To find the biaxial strain in the (110) plane that brings the volume per atom of LaRu2Ge2 (I4/mmm) to 18.738 Å³, within a tolerance of 0.060 Å³, a sequence of MACE-MPA-0 calculations was run with MACE 0.3.16. Only the settings -2, -1, 0, +1 and +2 % are accessible to the calculations, which restricts the comparison to these points.

The first run, at 0 %, gives 19.302 Å³. The result so far was too high, and since stretching a crystal usually gives it more volume, the next run used -2 %, which gave 18.716 Å³.

This value is within the tolerance of the target, so no further runs were needed, and the search was complete after two runs. An interpolation between the runs places the exact value of 18.738 Å³ at about -1.92 %.